Here we search among 13 crystals that contain carbon for a longitudinal speed of sound of 12.0 km/s. A result within 0.1 km/s counts as a match. We calculate the candidates one after another with PET-OMat-S in UPET.

The following table gives the mean atomic mass of each candidate. These values are known before the search begins.

```
candidate           mean atomic mass (u)
Ta5NbC2N4 (Imm2)                      90
SiC (wurtzite)                        20
TaVC2 (P3m1)                          64
Si7C (Amm2)                           26
Ti2Si3C5 (P3m1)                       24
HfTa2C3 (P-3m1)                       96
Ti3CrC2 (P6_3/mmc)                    37
Sc3GaC (Pm-3m)                        43
ZrTi2MoC4 (C2/m)                      41
HfCrWC3 (P3m1)                        75
ScNbC2 (R-3m)                         40
Ru4SiC3 (R3)                          59
ZrWC2 (P-6m2)                         75
```

Among crystals that contain carbon, a higher mean atomic mass mostly goes together with a lower longitudinal speed of sound, as earlier results show. This gives us a useful hint for choosing the next candidate.

We begin the search with Ti3CrC2. The result is 8.2 km/s.

Too low, so next comes SiC with a lower mean atomic mass of 20 u, giving 12.0 km/s.

This lies close enough to 12.0 km/s, so the search ends with this crystal after two runs.